Dependence of the volume per atom of NbCr2Si6 (C222) on the biaxial strain in the (001) plane

The aim is to find the biaxial strain in the (001) plane at which the volume per atom of NbCr2Si6 (C222) reaches 12.781 Å³, within 0.040 Å³. Calculations with PBE in GPAW are used to answer this. Calculations are available only at the settings -2, -1, 0, +1 and +2 %.

The initial run is made at 0 % and gives 12.974 Å³. It is established that stretching a crystal usually gives it more volume. Since the value so far is too high, the search moved to -2 %, where the calculation gave 12.583 Å³. From the last two runs, a linear estimate puts the target at roughly -1.0 %. At -1 %, the nearest setting available, the result is 12.777 Å³. This meets the target of 12.781 Å³ within the tolerance, and the search concludes after three runs.

The table below lists all runs described above, in the order in which they were carried out.

| strain (%) | volume per atom (Å³) |
|---|---|
| 0 | 12.974 |
| -2 | 12.583 |
| -1 | 12.777 |